### Share of S replaced by P required for a target lattice parameter c in Bi2S2O (P4/nmm)

This memo describes a search for the share of S replaced by P at which Bi2S2O (P4/nmm) has a lattice parameter c of 14.297 Å, within 0.020 Å. Each run is a calculation with rVV10 in the unnamed plane-wave code. Calculations can be run only at the following settings: 0, 5, 12.5 and 25 %.

Starting at 5 %, the calculation gives 14.212 Å. The result is too low. To see which way to move, a second run is made at 12.5 %, giving 14.307 Å. This meets the tolerance, and no further runs are needed. Interpolation between the runs puts the exact value of 14.297 Å at about 11.71 %.